Which of the sheets that contain hafnium has the ionisation energy I need

Goal: find which of 12 sheets that contain hafnium comes to an ionisation energy of 6.142 eV, within 0.060 eV. I ran HSE06 in VASP, one candidate after another. I used structures that had already been relaxed with PBE.

The table below gives the band gap of each candidate, taken from earlier calculations.

| candidate | band gap (eV) |
|---|---|
| ZrHfS4 | 2.025 |
| Hf3TeS5 | 0.801 |
| HfSe2 | 1.333 |
| HfO2 | 6.526 |
| Hf2TiSe2S4 | 1.155 |
| HfSn3Se2S6 | 1.400 |
| Hf6TeSe10S | 1.178 |
| HfS3 | 2.046 |
| Hf3SeS5 | 1.852 |
| Hf3TeSe5 | 0.847 |
| Hf2SeS3 | 1.702 |
| ZrHf3Se8 | 1.268 |

For sheets that contain hafnium, earlier results point to a pattern: a larger band gap usually comes with a higher ionisation energy. That is what I went by here.

I started with ZrHfS4, which gives 7.023 eV. To bring the value down I chose Hf3TeSe5, with a smaller band gap (0.847 eV). It gives 5.580 eV. From a linear estimate over the last two runs, the band gap should be about 1.306 eV. The closest remaining candidate is HfSe2 at 1.333 eV, which gives 6.110 eV. This is the crystal I was looking for, so the search ends here.